Here the question is which of 14 crystals that contain nitrogen gives a minimum direct gap of 1.62 eV. A deviation of 0.10 eV is allowed. The minimum direct gap is calculated candidate by candidate, using GLLB-SC in GPAW. A separate method was used for the structures. They were relaxed with PBE first. No calculation is needed for the mean atomic mass. It is known for every candidate, as listed.

```json
[
  {"candidate": "Si2PbN4", "structure": "Pm", "mean atomic mass (u)": 46},
  {"candidate": "ScGaN2", "structure": "C2/m", "mean atomic mass (u)": 36},
  {"candidate": "YScIn2N4", "structure": "Fmmm", "mean atomic mass (u)": 52},
  {"candidate": "Sc2InN3", "structure": "Immm", "mean atomic mass (u)": 41},
  {"candidate": "ScInPN", "structure": "P3m1", "mean atomic mass (u)": 51},
  {"candidate": "Li3N", "structure": "P6/mmm", "mean atomic mass (u)": 9},
  {"candidate": "Li2ZrN2", "structure": "P-3m1", "mean atomic mass (u)": 27},
  {"candidate": "Al2GaPN2", "structure": "P2_1", "mean atomic mass (u)": 30},
  {"candidate": "ScAl4BN6", "structure": "P3m1", "mean atomic mass (u)": 21},
  {"candidate": "Ga3AlN4", "structure": "Pm", "mean atomic mass (u)": 37},
  {"candidate": "YScGa4N6", "structure": "Cm", "mean atomic mass (u)": 41},
  {"candidate": "GaN", "structure": "rock salt", "mean atomic mass (u)": 42},
  {"candidate": "Sc2BiN3", "structure": "Immm", "mean atomic mass (u)": 57},
  {"candidate": "Li16Sb2N8O", "structure": "R-3", "mean atomic mass (u)": 18}
]
```

Earlier results cover crystals that contain nitrogen. In them, the minimum direct gap is mostly smaller where the mean atomic mass is higher. This helps decide which candidate to try.

First comes Li16Sb2N8O. Its result is 4.34 eV. That is too high. So the next crystal should have a higher mean atomic mass. The choice is YScIn2N4, with a mean atomic mass of 52 u. It gives 2.37 eV. This lies above the target. A higher mean atomic mass should help. Sc2BiN3 is taken next, with a mean atomic mass of 57 u. The result is 1.66 eV. That is close enough to 1.62 eV. So this crystal is the answer. It took three runs.